At which strain along [110] under uniaxial stress does the band gap of GaPb2SbO6 (P4/mmm) come to 0.62 eV, to within 0.01 eV? Calculations with PBE in GPAW are used to find out. The input structures were relaxed with PBEsol prior to this work. Runs are limited to 0, +0.75, +1.5 and +2.25 %.

The first run, at +0.75 %, gives 0.67 eV. As the value is too high and one run gives no direction, a second calculation is performed at +1.5 %, with the result 0.62 eV. This is within the tolerance, and the search ends.